Calculations with PBE, run in VASP 6.6.1, were set up to find the pressure at which the change in volume per atom of Nb2WMo (Pmm2) reached -3.24 %, give or take 0.20 %. Only a fixed set of settings was available for the simulations: 4, 8, 12 and 16 GPa.

At 12 GPa, the starting point, the result was -4.74 %.

Since the result fell short and a single run said nothing about the direction, 4 GPa was tried next. It gave -1.71 %.

According to a linear estimate from the last two points, the target lay at about 8.0 GPa. The run at 8 GPa, the nearest setting, gave -3.28 %.

At 8 GPa, with -3.28 %, the target of -3.24 % was met. The search took three runs.